I want the biaxial strain in the (0001) plane that brings the in-plane stress of GaPO4 (P3_121) to 1.5 GPa, within 0.2 GPa, and I find it through PBE calculations in VASP. Runs are possible at -2.4, -1.2, +1.2 and +2.4 %, and at no settings outside this list.

I start at +1.2 %, which gives 0.8 GPa.

The value so far is too low. Since more stretching needs more tensile stress, I moved to +2.4 %, which gave 1.5 GPa.

At +2.4 %, the result is 1.5 GPa, which meets the target. The search took two runs.